**Band gap of crystals with the spinel structure: search for a target value**

To find which of 15 crystals with the spinel structure has a band gap of 1.5 eV within 0.2 eV, candidates are calculated singly with PBE in FLEUR. Geometries were taken from a prior relaxation with PBEsol.

The candidates and their known mean atomic masses are:

```
candidate,mean atomic mass (u)
Mn2ZnSe4,70.16
MgAl2S4,29.50
Si2GeN4,26.40
MgIn2O4,45.42
ZnIn2S4,60.47
ZnAl2O4,26.19
HfZn2O4,53.32
TiFe2O4,31.94
Mg2SiO4,20.10
Mg2GeO4,26.46
Co2CuS4,44.24
V2CuSe4,68.76
ZnAl2Se4,62.18
ZnAl2S4,35.37
AgMo2Te4,115.74
```

For crystals with the spinel structure, earlier results link the mean atomic mass to the band gap: where the mean atomic mass is higher, the band gap is mostly smaller. The choice of candidates follows this.

1. The search starts with Mg2GeO4, which gives 3.3 eV.
2. Too high, so the search moves to a higher mean atomic mass. HfZn2O4, with 53.32 u, gives 2.7 eV.
3. The last two results, joined by a straight line, point to a mean atomic mass of about 107.04 u. AgMo2Te4, at 115.74 u, is the closest left and gives 0.0 eV.
4. A straight line through the last two points suggests a mean atomic mass of about 81.06 u, so Mn2ZnSe4, with 70.16 u, is next. It gives 0.0 eV.
5. The result falls short of the target. ZnIn2S4, whose mean atomic mass is lower at 60.47 u, follows and gives 1.4 eV.

After five runs, ZnIn2S4 gives 1.4 eV, which meets the target of 1.5 eV.